Finding the pressure at which Ti3Bi4O12 (I4/mmm) has a given volume per atom

Exercise: at which pressure does the volume per atom of Ti3Bi4O12 (I4/mmm) reach 12.335 Å³, within 0.030 Å³? We answer this with calculations using r2SCAN in VASP. Calculations are available only at 0, 2.5, 5 and 7.5 GPa.

The first setting is 5 GPa. The value there is 12.153 Å³. We have a value that is too low. It is known that pressure lowers the volume per atom. This points to 0 GPa as the next setting. That run gives 12.567 Å³.

Fit a straight line to the last two points. The target falls at about 2.8 GPa. So the next run is at 2.5 GPa. It gives 12.350 Å³. This value is close enough to the target of 12.335 Å³. The search stops here.